**Screening of crystals that contain titanium by density**

Goal: find among 11 crystals that contain titanium one with a density of 5.6 g/cm³ within 0.1 g/cm³. Candidates are calculated one after another using revPBE in GPAW 26.7.0. Known mean atomic mass of each candidate:

```
candidate   structure  mean atomic mass (u)
Ti4CN3          Pm-3m                 30.69
BaTiO3           P4mm                 46.64
Sr2TiPbO6       Fm-3m                 52.63
Ba2TiPbO6       Fm-3m                 62.57
Ti3Sn      Cu3Au type                 65.58
TiSe        NiAs type                 63.42
TiTaC            P3m1                 80.28
TiO2            Fd-3m                 26.62
TiGeO4          P-4m2                 30.75
HfTiO4          I-4m2                 48.39
TiNbC2         P4/mmm                 41.20
```

Earlier results for crystals that contain titanium show a trend. Those with a higher mean atomic mass mostly have a higher density. This guides the choice of the next candidate. First: TiO2. Result: 1.8 g/cm³. Too low. So the next pick has a higher mean atomic mass. Ba2TiPbO6, with 62.57 u, gives 7.0 g/cm³. Linear estimate: mean atomic mass about 52.89 u. Closest left: Sr2TiPbO6, at 52.63 u. Value: 6.2 g/cm³. By a straight line through the last two points, the target lies at a mean atomic mass of about 45.17 u. The next pick is BaTiO3 (46.64 u), which gives 5.6 g/cm³. This crystal fits. The search is complete after four runs.